**Selection among crystals that contain nitrogen by effective hole mass**

This section searches 13 crystals that contain nitrogen for an effective hole mass of 1.225 mₑ within 0.030 mₑ, calculating one candidate after another with mBJ in VASP. Structures: relaxed with PBEsol prior to these calculations.

Earlier calculations give the following values of minimum direct gap for the candidates.

```
candidate,structure,minimum direct gap (eV)
Sc4InN5,C2/m,2.112
Y6ScInN8,C2/m,1.565
LiSnNO,Pca2_1,2.858
Cs2LiIrC6N6,Fm-3m,6.262
AlBN2,P3m1,5.998
YSc2GaN4,I4/mmm,1.476
Mg2GeSnN4,Pc,3.138
Sc5AlGaN7,Cm,2.027
GaInB2N4,I-4,3.850
ScIn2N3,P-3m1,2.273
ZnSiN2,R-3m,4.077
InBN2,P-4m2,1.656
Y6ScAlN8,C2/m,1.410
```

Rule from earlier results, limited to crystals that contain nitrogen: a larger minimum direct gap mostly goes with a larger effective hole mass. This rule guides the choice. Starting with YSc2GaN4, the calculated effective hole mass is 0.494 mₑ. The value is below the target, which calls for a larger minimum direct gap. GaInB2N4, at 3.850 eV, gives 1.226 mₑ. This crystal is the one sought, and the search ends after two runs.